The share of Hg replaced by Cd is varied until the density of Hg5Te4S (Imm2) lies within 0.09 g/cm³ of 6.11 g/cm³. The density is obtained with LDA in CP2K. Only the settings 0, 20, 60, 80 and 100 % are available for calculation.

Run 1 is at 0 % and gives 8.05 g/cm³.

A value that is too high at the end of the range leaves only one direction open. This was the case for the first run. The next run used 20 %. The calculation gave 7.61 g/cm³.

A linear estimate gives about 88 %. The nearest setting that can be used is 80 %. It gives 6.27 g/cm³.

The last step moved toward the target without reaching it. Going further, the run at 100 % gives 5.82 g/cm³.

Between 80 % and 100 % there is no further setting to try. The results for these two settings enclose the target of 6.11 g/cm³. Neither is close enough to it. The best available choice is 80 %, which gives 6.27 g/cm³. A linear estimate puts the target at about 87 %.